I searched 11 crystals of space group Pna2_1 that contain nitrogen for one with a band gap of 1.6 eV, allowing 0.1 eV either way. The band gap of each candidate came from a separate PBEsol calculation in VASP. We already have the formation energy of each candidate from previous calculations. They are:

| candidate | formation energy (eV/atom) |
|---|---|
| BeSiN2 | -1.374 |
| ZnSiN2 | -0.932 |
| ScGaN2 | -1.154 |
| MgSiN2 | -1.320 |
| InAlN2 | -0.764 |
| ScBN2 | -1.294 |
| ScInN2 | -0.891 |
| GaAlN2 | -1.070 |
| GaInN2 | -0.315 |
| ZnSnN2 | -0.088 |
| CdN2 | 0.658 |

A helpful pattern from earlier work on crystals of space group Pna2_1 that contain nitrogen is that those with a higher formation energy mostly have a smaller band gap. We can use that to decide which candidate to try. I started with BeSiN2, which gives 4.9 eV. That is too high, so the next candidate should have a higher formation energy: ZnSnN2, with a formation energy of -0.088 eV/atom. It gives 0.1 eV. A straight line through the last two results puts the target at a formation energy of about -0.490 eV/atom. Of the crystals left, GaInN2 comes nearest (-0.315 eV/atom), and it gives 0.6 eV. From a linear estimate based on the last two results, a formation energy of about -0.769 eV/atom is needed. Among the remaining crystals InAlN2, at -0.764 eV/atom, is nearest to that. It gives 1.6 eV. This crystal is the answer, since its result is within the tolerance of the target.